At which biaxial strain in the (001) plane does the mean nearest-neighbour distance of SrHfO3 (Pnma) reach 2.1902 Å, within 0.0010 Å? Calculations with PET-OMat-S in UPET answer this. Runs are possible only at 0, +1.2, +2.4 and +3.6 %.

A first calculation at 0 % yields 2.1820 Å. So far the value is too low. It is known that stretching a crystal usually moves its atoms apart. This points to +2.4 % as the next setting. The result is 2.1980 Å. Joined by a straight line, the last two runs reach the target at about +1.2 %. So the next run is at +1.2 %, the nearest setting available. It gives 2.1901 Å. This is within the tolerance. The search ends.